### Adjustment of the thickness of a film with (110) faces for a chosen ionisation energy of AlN (zinc blende)

I searched for the thickness of a film with (110) faces at which the calculated ionisation energy of AlN (zinc blende) equals 6.92 eV within 0.02 eV. All runs used PBE0@PBE in GPAW 26.7.0. The structures used here had previously been relaxed with PBE. Only a fixed set of settings could be run, namely 4.7, 7.8, 10.9 and 14 Å.

The first run, at 4.7 Å, gave 6.48 eV. At the extreme setting used first, the result came out too low. This left settings on one side only, and the following run, at 10.9 Å, gave 6.91 eV. With this value inside the tolerance, I ended the search, having made two runs.